This search looks for the biaxial strain in the (001) plane at which the minimum direct gap of YSc6InN8 (Cmmm) equals 0.68 eV within 0.01 eV. Each run is an r2SCAN calculation in VASP 6.6.1. The crystal structures used here had been relaxed beforehand with PBE. Runs are possible at 0, +1.5, +3 and +4.5 %, and at no settings outside this list.

I start at 0 %, which gives 0.84 eV. Because the first run, at the end of the range, gave a value that was too high, I could only move in one direction. I chose +1.5 % and obtained 0.81 eV. The change helped but not enough. Going on to +3 %, I get 0.75 eV. A straight line through the last two runs reaches the target at about +4.7 %. The nearest available setting is +4.5 %, which gives 0.68 eV. The search is complete after four runs, as the result falls within the tolerance.